MgZn4O5 (Cm): the share of Zn replaced by Cd required for a given band gap

What share of Zn replaced by Cd brings the band gap of MgZn4O5 (Cm) to 0.43 eV, within 0.04 eV? This was settled by calculations with PBEsol, using GPAW 26.7.0. Runs can only be carried out at the following settings: 0, 25, 50 and 75 %.

At 75 %, the first run gave 0.20 eV. Since the first run already used an extreme setting and its value came out too low, the search could only continue in one direction. The next run was made at 25 %, which gave 0.69 eV.

By a linear estimate through the last two runs, about 52 % would be needed. At 50 %, the nearest setting available, 0.42 eV was obtained. This agrees with the target of 0.43 eV within the tolerance. In total, three runs were made.